Crystals of 5 elements: picking a crystal by its density

The search covers 10 crystals of 5 elements. The goal is a density of 11.81 g/cm³ within 0.08 g/cm³, calculated for each candidate in turn with PET-OMat-S in UPET.

For each candidate you already know the mean atomic mass, as listed here.

| candidate | structure | mean atomic mass (u) |
|---|---|---|
| Al2InB3Sb3As3 | Cm | 66 |
| Al3Ga3As2PN3 | P31m | 43 |
| ScGaInBN4 | P2/m | 37 |
| In2Sb2Te4SeS | Imm2 | 109 |
| AlGa2BAs2N2 | Pm | 44 |
| Al6Ag2AsP3Te4 | Fmm2 | 66 |
| InNi2Au2Pd2Ge | P3m1 | 114 |
| SrCaTaVO6 | Pmmm | 46 |
| AlGaIn2BSb5 | C2 | 95 |
| Sc6Al3Ga2InN12 | P-1 | 32 |

The choice follows a trend from earlier results for crystals of 5 elements. Where the mean atomic mass is higher, the density is mostly higher as well. The first candidate is In2Sb2Te4SeS, and its density comes out as 6.17 g/cm³. Since the value falls short of the target, InNi2Au2Pd2Ge comes next, with a higher mean atomic mass of 114 u. It gives 11.77 g/cm³. That matches the target of 11.81 g/cm³, and the search ends after two runs.